**Searching crystals of two elements for a wanted Debye temperature**

We have 15 crystals of two elements. We want one whose Debye temperature is 397.6 K, give or take 10.0 K. The Debye temperature comes from PBEsol calculations in the unnamed code, one crystal after another.

The table lists the mean nearest-neighbour distance for each candidate. These values come from earlier calculations.

```
candidate    structure  mean nearest-neighbour distance (Å)
GeTe               R3m                               2.8305
HfC          rock salt                               2.3034
NaIn2         P6_3/mmc                               3.0435
YAu          CsCl type                               3.0740
LiLu         CsCl type                               3.1009
HfCu         CsCl type                               2.7677
Cu3N         ReO3 type                               1.8822
Ti3Ru2          I4/mmm                               2.6250
In2O3             R-3c                               2.1306
Al3Pt5            Cmmm                               2.5989
LuAl2      cubic Laves                               2.8688
CoRu              Cmcm                               2.3923
VCu3            P4/mmm                               2.4942
SiGe              C2/m                               2.3733
HfO2              I4/m                               1.9768
```

Among crystals of two elements, earlier results link mean nearest-neighbour distance and Debye temperature: those with a larger mean nearest-neighbour distance mostly have a lower Debye temperature. This helps us pick. We start with Al3Pt5. The result is 321.7 K. Below the target. Next candidate: SiGe, with a smaller mean nearest-neighbour distance of 2.3733 Å. Result: 450.6 K. A straight line through the last two results puts the target at a mean nearest-neighbour distance of about 2.4661 Å. Of the remaining candidates, VCu3 comes nearest (2.4942 Å). It gives 392.2 K. So the search ends with this crystal, close enough to 397.6 K.